### Finding the pressure that gives Ca2VN3 (C2/c) a set lattice parameter c

PBEsol calculations in Quantum ESPRESSO 7.5 are used to find the pressure at which Ca2VN3 (C2/c) has a lattice parameter c of 11.397 Å, to within 0.007 Å. Calculations can be done at 0, 2, 4 and 6 GPa only.

First run at 6 GPa: 11.353 Å.

The last result is too low, and pressure usually shortens the lattice parameters. The next run therefore uses 2 GPa and gives 11.447 Å.

A straight line through the last two runs reaches the target at about 4.1 GPa. Nearest available setting: 4 GPa, giving 11.398 Å.

The search ends at 4 GPa. Value 11.398 Å, target 11.397 Å, three runs in total.

The full set of runs follows, in order of execution.

| pressure (GPa) | c (Å) |
|---|---|
| 6 | 11.353 |
| 2 | 11.447 |
| 4 | 11.398 |